### Finding a given longitudinal speed of sound among crystals of four elements

Search among 13 crystals of four elements for a longitudinal speed of sound of 3.313 km/s (tolerance 0.200 km/s). Each candidate run separately, PET-MAD-S 1.6 in UPET.

Earlier calculations give the following volume per atom for the candidates.

| candidate | structure | volume per atom (Å³) |
|---|---|---|
| Li2AlCuN2 | Pmn2_1 | 9.3 |
| MgHfCu2Te4 | I-4 | 29.8 |
| AlGa3In2P6 | Cm | 22.1 |
| K2Mg2SbP | P4mm | 28.2 |
| Y2ScInN4 | I-4m2 | 13.4 |
| Li2AlInTe4 | I-4 | 31.6 |
| TiTaMoSi6 | P2 | 13.7 |
| AlIn4As2P3 | R3m | 25.7 |
| Y6AlGaC2 | Fm-3m | 23.0 |
| ZrNbRuC | P-6m2 | 14.7 |
| Be3CdHgSe5 | Imm2 | 21.5 |
| SiSn3Se7S | P1 | 29.9 |
| ZrHf2WC4 | C2/m | 12.0 |

The choice of candidates relies on earlier results for crystals of four elements, in which a larger volume per atom has mostly come with a lower longitudinal speed of sound.

Start with Y6AlGaC2: 6.078 km/s. Above target, so larger volume per atom next: Li2AlInTe4, volume per atom 31.6 Å³, gives 3.147 km/s. This crystal fits. No further candidates checked.